# Tuning the uniaxial stress of SiGe2Sn (Cm) by changing the strain along [100] under uniaxial stress

Suppose we need the uniaxial stress of SiGe2Sn (Cm) to be 3.22 GPa, to within 0.30 GPa. At which strain along [100] under uniaxial stress does that happen? Calculations with PBE in the unnamed plane-wave code can tell us. Keep in mind that runs can only be done at the following settings: -3, -1.5, +1.5 and +3 %.

The first calculation, at -1.5 %, gives -1.62 GPa. So far the value is too low. Since more stretching needs more tensile stress, the next setting should lie on the side this points to, so we try +1.5 %. It gives 1.59 GPa. From the last two runs, a linear estimate puts the target at roughly +3.0 %. We take +3 %, the nearest available setting, and obtain 3.15 GPa. We are now within the tolerance, which ends the search after three runs.